Which biaxial strain in the (001) plane gives Zn3P2 (P4_2/nmc) a mean nearest-neighbour distance of 2.3447 Å, to within 0.0010 Å? Calculations with PET-OMat-S+D3(BJ) in UPET 0.3.1 are used to find out. Consider only -1, 0, +1 and +2 %, since runs at any other setting are not possible here.

We begin at +1 % and obtain 2.3481 Å.
With the value too high, the next setting is chosen on the side indicated by the fact that stretching a crystal usually moves its atoms apart. This is 0 %, and the result is 2.3426 Å.
The target 2.3447 Å is bracketed by the adjacent settings 0 % and +1 %, but no setting gives a result within the tolerance. Of the two, 0 % is closer, at 2.3426 Å. A linear estimate places the target at about +0.4 %.